Sought: the shear strain between [001] and [110] at which Ir (fcc) has a Fermi velocity of 7.578 ×10⁵ m/s, within 0.009 ×10⁵ m/s. Calculations with PBE in VASP 6.6.1. Only the settings 0, +1.8, +3.6 and +5.4 % are available for runs.

At +1.8 % the value is 7.547 ×10⁵ m/s.
Too low, direction unknown from one run. Second run at +3.6 % gives 7.481 ×10⁵ m/s.
The step went the wrong way. Reversing to 0 % gives 7.581 ×10⁵ m/s.
That matches 7.578 ×10⁵ m/s within tolerance, and the search stops here, after three runs.
Interpolation between runs puts exactly 7.578 ×10⁵ m/s at about +0.16 %.

The runs described above, in order:

| strain (%) | mean Fermi velocity (×10⁵ m/s) |
|---|---|
| 1.8 | 7.547 |
| 3.6 | 7.481 |
| 0 | 7.581 |